# Searching crystals of space group Pm-3m that contain carbon for a wanted Debye temperature

Our question: which of 13 crystals of space group Pm-3m that contain carbon has a Debye temperature of 439.49 K, within 20.00 K? We calculate the Debye temperature for one candidate at a time, with PBEsol in VASP 6.6.1.

We already know the volume per atom of every candidate from earlier calculations. Here they are.

| candidate | volume per atom (Å³) |
|---|---|
| Ti3TaC4 | 10.207 |
| Sc3PbC | 18.343 |
| Sc4CN3 | 11.489 |
| Y3PbC | 22.898 |
| ZrV3C4 | 9.800 |
| La3AlC | 27.035 |
| Ti3NbC4 | 10.210 |
| Zr3NbC4 | 12.250 |
| Ta3InC | 15.969 |
| V4CN3 | 8.530 |
| Y3AlC | 22.642 |
| Hf3NbC4 | 11.866 |
| AlCo3C | 9.964 |

Among crystals of space group Pm-3m that contain carbon, a larger volume per atom mostly goes with a lower Debye temperature. This guides our choice.

First up: Ti3TaC4. We get a Debye temperature of 787.58 K.

Above the target, so the next candidate should have a larger volume per atom. Sc3PbC, at 18.343 Å³, gives 447.50 K.

So this is the crystal that matches the target of 439.49 K. The search ends.